### Setting the volume per atom of LaAlO3 (cubic perovskite) through the choice of share of La replaced by Y

We look for the share of La replaced by Y that brings the volume per atom of LaAlO3 (cubic perovskite) to 10.550 Å³, to within 0.040 Å³, with PBE calculations run in VASP 6.6.1. Runs can be done only at 0, 33.3, 66.7 and 100 %.

At 100 %, the first result is 10.237 Å³.

An extreme setting was tried first. Its result falls short of the target, which leaves settings on one side only. Next: 66.7 %, with 10.531 Å³. The result is close enough to 10.550 Å³, and the search ends here.